### Finding the biaxial strain in the (001) plane that gives AlGa2InSb4 (Pmm2) a chosen density

Our question: at what biaxial strain in the (001) plane does the density of AlGa2InSb4 (Pmm2) reach 5.283 g/cm³, within 0.007 g/cm³? We answer it with PBEsol calculations in VASP. Runs are possible at -2.4, -1.6, -0.8 and 0 %, and at no other setting.

We begin with a run at −1.6 %. It returns 5.372 g/cm³.

We are too high at the moment. Recall that stretching a crystal usually lowers its density. This points us to 0 %, which gives 5.283 g/cm³.

That meets the tolerance. No further runs are needed.